# Among crystals that contain magnesium, a crystal with the wanted band gap

We are looking among 16 crystals that contain magnesium for one with a band gap of 3.54 eV, to within 0.10 eV. Each candidate is calculated separately with PBE in VASP.

From earlier calculations we already know the formation energy of every candidate. Here they are:

| candidate | structure | formation energy (eV/atom) |
|---|---|---|
| SrMg2 | cubic Laves | -0.1017 |
| MgZnB4C4 | P2/m | -0.0161 |
| Mg2SiSn2O8 | C2/m | -2.0702 |
| Mg6InSn | P4/mmm | -0.1105 |
| CaMgF4 | Cmmm | -3.6873 |
| KMgSb | P4/nmm | -0.5924 |
| MgZnTe2O8 | P2 | -1.3527 |
| SrMgBr4 | R-3m | -1.7121 |
| Mg2Sn3O8 | P6_3mc | -1.9459 |
| Mg3AlBS6 | Pmn2_1 | -1.0910 |
| MgZnO2 | P4/mmm | -2.0150 |
| MgRu6As2P2 | Amm2 | -0.3932 |
| Mg3Bi2 | P-3m1 | -0.2217 |
| CaMgO2 | Imma | -2.7250 |
| Mg3HgO4 | Cmmm | -1.9600 |
| Mg3Cd3P4 | P-42m | -0.1876 |

Earlier results tell us that for crystals that contain magnesium, the band gap is mostly smaller when the formation energy is higher. That guides the choice here. Our first calculation is for MgZnB4C4: 0.59 eV. The result is below the target. We move to a lower formation energy and pick Mg2Sn3O8 (-1.9459 eV/atom), which gives 1.96 eV. To bring the value up we choose a lower formation energy: CaMgO2 has -2.7250 eV/atom and gives 3.52 eV. That is within the tolerance, so this is the crystal we were looking for.